Using PET-MAD-S 1.6 in UPET 0.3.1, we will calculate the density of 13 crystals of space group P6_3/mmc one by one until we find one at 3.450 g/cm³, allowing a deviation of 0.400 g/cm³.

The following table shows the mean atomic mass of each candidate, known in advance.

```
candidate  mean atomic mass (u)
RbF                        52.2
InAu2                     169.6
Ta3C2                     113.4
InAg2                     110.2
KAu2                      144.3
InCu2                      80.6
Zr3Hf                     113.0
CdCu2                      79.8
Li3As                      23.9
Zr3C2                      59.5
MoN                        55.0
BaMg2                      62.0
CaCuAs                     59.5
```

Since earlier results for crystals of space group P6_3/mmc show that a higher mean atomic mass mostly comes with a higher density, the mean atomic mass gives us a hint about where to look. Starting with Zr3C2, the calculation yields 6.164 g/cm³. That is too high, so next is a crystal with a lower mean atomic mass: RbF, at 52.2 u. It gives 3.201 g/cm³. This is the crystal we were looking for, so the search is finished.